**Screening crystals that contain barium for a wanted band gap**

We look among 15 crystals that contain barium for a band gap of 2.34 eV within 0.10 eV, calculating one candidate after another with PBEsol in Quantum ESPRESSO.

The table lists the mean nearest-neighbour distance of every candidate, as known from earlier calculations.

| candidate | structure | mean nearest-neighbour distance (Å) |
|---|---|---|
| Ba2NiPtSe6 | P-3m1 | 2.620 |
| BaMnAu2 | P4/mmm | 2.924 |
| BaHfGe2O7 | Imma | 1.981 |
| BaSrTi2O6 | Imm2 | 2.063 |
| BaCaIN | Pmm2 | 2.578 |
| BaLiCuO2 | P-4m2 | 1.970 |
| BaSrLi2P2 | Imm2 | 2.761 |
| BaSrZrHfO6 | F-43m | 2.239 |
| KBaZrNbO6 | F-43m | 2.185 |
| BaCo2As2 | I4/mmm | 2.507 |
| Ba6SbPN2 | P4/mmm | 2.907 |
| Ba2SbCl | R-3m | 3.371 |
| Ba2SnPbO6 | Fm-3m | 2.250 |
| BaSrNbAlO6 | F-43m | 2.114 |
| Ba2SrTi3O9 | Pm | 2.063 |

The choice is guided by earlier results for crystals that contain barium: a larger mean nearest-neighbour distance mostly means a smaller band gap.

1. BaMnAu2 comes first and yields 0.00 eV.
2. The result is too low. KBaZrNbO6, with the smaller mean nearest-neighbour distance of 2.185 Å, follows and gives 2.30 eV.

This is the crystal sought. The search took two runs.